VASP calculations with r2SCAN guide the search. The target is an in-plane stress of 0.8 GPa for CaVAsO6 (Cm), within 0.1 GPa. We vary the biaxial strain in the (001) plane. Only a fixed set of settings is available: -1, -0.5, +0.5 and +1 %.

The first run, at -0.5 %, gives -0.4 GPa.

Physics points the way here: more stretching needs more tensile stress. With the value too low, we pick +1 %. The result is 0.8 GPa. This meets the target of 0.8 GPa. The search ends.